At which biaxial strain in the (010) plane does the volume per atom of SrZrCo4Ge4 (C2/m) reach 16.11 Å³, within 0.01 Å³? Calculations with SevenNet-l3i5 in SevenNet answer this. The choice of setting is limited to 0, +0.75, +1.5 and +2.25 %.

We begin at 0 % and get 15.91 Å³.

So far the value is too low. Since stretching a crystal usually gives it more volume, we move to +0.75 %. The result is 16.01 Å³.

From the last two runs, a straight line puts the target at about +1.50 %. The nearest setting is +1.5 %. There we get 16.11 Å³.

This is within the tolerance of the target value. We stop here after three runs.